This section searches 10 crystals of three elements for a density of states at the Fermi level of 0.553 states/eV per atom ± 0.010 states/eV per atom. Calculations use PBEsol in ABINIT, one candidate at a time.

Known values of mean atomic mass for all candidates:

\begin{tabular}{lrr}
\hline
candidate & structure & mean atomic mass (u) \\
\hline
WMoC2 & P3m1 & 76.0 \\
LiMoO2 & R-3m & 33.7 \\
Ga2TeS & R-3m & 74.8 \\
GePb2C & R3m & 124.8 \\
SrZrSi2 & Amm2 & 58.8 \\
Hg2TeS & R-3m & 140.2 \\
TaWC2 & P3m1 & 97.2 \\
VWC2 & P-6m2 & 64.7 \\
YInN2 & P4/mmm & 57.9 \\
LiWO2 & R-3m & 55.7 \\
\hline
\end{tabular}

Among crystals of three elements, a higher mean atomic mass has mostly gone with a higher density of states at the Fermi level in earlier results, and the search uses this. Candidate 1: VWC2, result 0.516 states/eV per atom. The result falls short of the target. The next choice, WMoC2, has a higher mean atomic mass of 76.0 u and gives 0.284 states/eV per atom. For WMoC2, the deviation from the target increased despite the trend in mean atomic mass. The rule of thumb does not hold in every case. Since the value is below the target, GePb2C is chosen for its higher mean atomic mass (124.8 u). Result: 0.255 states/eV per atom. GePb2C does not follow the rule of thumb: its result lies further from the target. Mean atomic mass alone does not determine the outcome. Since the value is below the target, Hg2TeS is chosen for its higher mean atomic mass (140.2 u). Result: 0.554 states/eV per atom. This crystal is the one that was looked for.